## Adjustment of biaxial strain in the (0001) plane to reach the required band gap of MoTeSe (R3m)

For MoTeSe (R3m), the biaxial strain in the (0001) plane is varied until the band gap equals 0.53 eV within 0.01 eV. Each run is a PBE+D3(BJ) calculation in VASP. Only the settings -1, 0, +1 and +2 % can be run.

Starting at 0 %, the calculation gives 0.56 eV.

The value is too high, and the direction of change is not yet known. A second run at +1 % gives 0.53 eV. This is within tolerance of the target, and the search ends.